For Mg4SiSnO8 (F-43m), the question is which share of Mg replaced by Zn gives a mean nearest-neighbour distance of 1.874 Å, with a tolerance of 0.001 Å. The runs use r2SCAN+D3(BJ)-ATM in the unnamed code. Calculations are available only at 0, 25, 50, 75 and 100 %.

The calculation at 50 %, the first in the series, gives 1.867 Å. This is below the target. One run does not show which way to go, so a second run is made at 0 %. It gives 1.863 Å.

Going the other way, the next run is at 100 %, which gives 1.873 Å. Since the value is now within the tolerance, no further runs are needed. The search took three runs in all.